For ZrHf3CN3 (R3m), the strain along [0001] under uniaxial stress is adjusted until the calculated uniaxial stress lies within 0.40 GPa of −1.92 GPa. All runs use PBE in VASP. Calculations are available only at the following settings: -1, -0.5, +0.5 and +1 %.

A first calculation at −1 % returns −3.68 GPa.

It is known that more stretching needs more tensile stress. With the present value too low, the next run uses −0.5 % and gives −1.85 GPa.

The deviation from −1.92 GPa is within the tolerance. The search is complete after two runs.